Biaxial strain in the (001) plane as a control on the volume per atom of Si2N2O (Cmc2_1)

Calculations with PBEsol in VASP 6.6.1 are used to determine the biaxial strain in the (001) plane at which Si2N2O (Cmc2_1) has a volume per atom of 12.20 Å³, to within 0.03 Å³. Calculations are available only at the following settings: 0, +1, +2 and +3 %.

A first calculation at 0 % gives a value of 12.00 Å³.

The current value is too low, and the physics offers a clear guide here: stretching a crystal usually gives it more volume. Following this, the search turns to +1 %, where the value is 12.20 Å³.

That result is close enough to the target, so no further runs are needed. In total the search took two runs.